# Search over biaxial strain in the (010) plane for the band gap of Na6BrCl5 (Cmmm)

Search over biaxial strain in the (010) plane for Na6BrCl5 (Cmmm). Target band gap: 4.81 eV ± 0.01 eV. Method rev-vdW-DF2, program CP2K. The available settings are -1.5, -1, -0.5 and 0 %, and no others can be run.

The starting run, at −0.5 %, yields 4.77 eV.

Too low, and the direction is not yet known. Second run at −1 %: 4.80 eV. This is within tolerance of the target, so the search ends.